The task was to find, among 9 crystals of space group Pm, one whose density was 3.93 g/cm³ within 0.30 g/cm³. Candidates were calculated one at a time with PBEsol in VASP. The mean atomic mass was already known for each candidate and is listed below.

| candidate | mean atomic mass (u) |
|---|---|
| Hf3TaSi3Ge | 109.16 |
| Ga4AsPN2 | 51.60 |
| Ti3PtSi4 | 56.38 |
| Ni2Pd2Si3Ge | 60.89 |
| TiV3O8 | 27.39 |
| Ni3PdSn4 | 94.67 |
| InAg7AuSn | 118.56 |
| PtSn3Te2Se3S3 | 94.96 |
| Pd6Pt2Si7Ge | 81.12 |

Among crystals of space group Pm, earlier results had shown that the density was mostly higher where the mean atomic mass was higher. We used this to pick candidates.

The first candidate was InAg7AuSn, with a density of 10.84 g/cm³.

This was too high, so the next candidate had a lower mean atomic mass: Ti3PtSi4, at 56.38 u. It gave 6.47 g/cm³.

The result was above the target, so TiV3O8 came next, at a lower mean atomic mass of 27.39 u. It gave 2.89 g/cm³.

Too low: the next choice was Ga4AsPN2, whose mean atomic mass was higher at 51.60 u. The result was 5.44 g/cm³.

The search closed after four runs without a result. Judged by the values obtained and the rule guiding the search, the mean atomic mass sought lay between 27.39 u and 51.60 u. None of the candidates not yet computed fell within those limits. The closest value was 2.89 g/cm³, for TiV3O8.